## Finding the strain along [010] under uniaxial stress that gives SiGe (Cm) a chosen uniaxial stress

The aim is to find the strain along [010] under uniaxial stress that brings the uniaxial stress of SiGe (Cm) to −1.61 GPa, to within 0.30 GPa. Calculations use PBEsol in GPAW. Any run has to use one of -2.4, -1.2, +1.2 and +2.4 %.

We start at +2.4 % and obtain 3.24 GPa.

It is known that more stretching needs more tensile stress. As the current value is too high, the search moves to +1.2 % and obtains 1.67 GPa.

Drawing a straight line through the last two points puts the target near −1.3 %. We run the closest available setting, −1.2 %, and get −1.76 GPa.

That is close enough to the target of −1.61 GPa, and the search stops here.